Task: set the biaxial strain in the (0001) plane so that the minimum direct gap of WSeS (P-6m2) is 1.296 eV, within 0.020 eV. Method: PBE+D3(BJ). Program: GPAW. Runs are possible only at -3, -2, -1 and 0 %.

The first run, at 0 %, gives 0.977 eV.

Run 1 was at an end of the available range. The value was too low. The search continues on the one remaining side. Setting -1 % gives 1.131 eV.

Drawing a straight line through the last two results points to about -2.1 %. The next run is at -2 %, the nearest possible. It gives 1.297 eV.

This is close enough. The search stops.